## A crystal with a chosen maximum zone-centre phonon frequency without LO shift among crystals of three elements

Using SevenNet-l3i5 in SevenNet, we calculate the maximum zone-centre phonon frequency without LO shift of 10 crystals of three elements one after another until one reaches 833.5 cm⁻¹ within 20.0 cm⁻¹.

For each candidate, the mean nearest-neighbour distance is known from earlier calculations and appears in the table below.

```
candidate  structure  mean nearest-neighbour distance (Å)
Sc2SnO5         Pnma                                 1.98
ScAlAs2       P4/mmm                                 2.70
CoIrRu2       I4/mmm                                 2.66
TiTaO4         P-4m2                                 1.99
Si3CO8            P3                                 1.52
AlAuSe2         P3m1                                 2.49
Cu3SbS4        I-42m                                 2.32
HfSi3Se8        C2/m                                 2.46
PbTiO3          Amm2                                 1.99
MnFeNi          I4mm                                 2.39
```

Among crystals of three elements, a larger mean nearest-neighbour distance mostly goes with a lower maximum zone-centre phonon frequency without LO shift in earlier results. We use this trend to choose the next candidate. The search begins with Cu3SbS4, which yields 305.6 cm⁻¹. This is too low, so we turn to a crystal with a smaller mean nearest-neighbour distance: Si3CO8, with 1.52 Å, gives 1250.5 cm⁻¹. The straight line through the last two results meets the target at a mean nearest-neighbour distance of about 1.87 Å, so Sc2SnO5, with 1.98 Å, comes next. It gives 834.3 cm⁻¹. With this result, the search finds the crystal that matches the target of 833.5 cm⁻¹.